How the biaxial strain in the (0001) plane must be set to reach the wanted mean nearest-neighbour distance in Zn5CoO6 (P3m1)

Task: determine the biaxial strain in the (0001) plane for which the mean nearest-neighbour distance of Zn5CoO6 (P3m1) equals 2.0073 Å to within 0.0010 Å, using SevenNet-l3i5 calculations in SevenNet. We may carry out runs at -1, 0, +1 and +2 % and at no intermediate or additional settings.

At +1 % the result is 2.0103 Å.
So far the result is too high, and stretching a crystal usually moves its atoms apart. This points to -1 %, where we obtain 1.9965 Å.
With the target between the values at -1 % and +1 %, we take 0 % and find 2.0032 Å.
So no available setting reaches 2.0073 Å within the tolerance: 0 % and +1 % are neighbours whose results lie on either side of it. We settle on +1 %, the closer of the two, with 2.0103 Å. By linear interpolation the target corresponds to about +0.6 %.